For AlRu (CsCl type), we search for the share of Ru replaced by Rh that brings the bulk modulus to 200.5 GPa, within 0.7 GPa. Each run uses PET-OMAD-S in UPET. Only the settings 0, 33.3, 66.7 and 100 % are available for a run, and the search stays within them.

Starting at 66.7 %, we find 195.5 GPa. The value is too low, but one run cannot tell us the direction. So we try 100 % and obtain 190.3 GPa. Drawing a straight line through the last two results, we expect the target at about 35 %. The closest setting we can use is 33.3 %, which yields 200.2 GPa. This meets the target of 200.5 GPa within the tolerance, after three runs in total.